# Matching a wanted electron affinity within films with (110) faces

There are 11 candidates, all films with (110) faces. The goal is an electron affinity of 4.090 eV, with a tolerance of 0.090 eV. Calculations use PBE+D3 in GPAW, one crystal at a time. The geometries are PBEsol-relaxed.

Known values of the band gap, from earlier calculations, are as follows:

```
candidate	crystal structure	film	band gap (eV)
CdO(110)	zinc blende	10.8 Å	0.4
Ga2AsP(110)	I-42d	17.7 Å	1.0
InCuSe2(110)	I-42d	8.2 Å	0.7
SnC(110)	zinc blende	5.3 Å, H-capped	2.3
ZnCl2(110)	I-42d	7.8 Å	3.9
LiCl(110)	rock salt	5.4 Å	4.6
CdTe(110)	zinc blende	13.8 Å	1.3
MgCdSe2(110)	I-42d	17.0 Å	1.9
Cd2SeS(110)	P4/mmm	5.5 Å	0.8
MgO(110)	rock salt	17.9 Å	2.2
Si2N2O(110)	Cmc2_1	9.4 Å	3.7
```

Earlier results cover films with (110) faces. In these, the electron affinity is mostly smaller where the band gap is larger. The search uses this as a guide. The search starts with MgO(110). The result is 2.424 eV. The result is too low. Next is CdO(110), with a smaller band gap (0.4 eV). It gives 5.265 eV. The linear estimate calls for a band gap near 1.1 eV. The closest remaining candidate is Ga2AsP(110), with 1.0 eV. The result is 4.138 eV. This is the crystal sought. The search ends after three runs.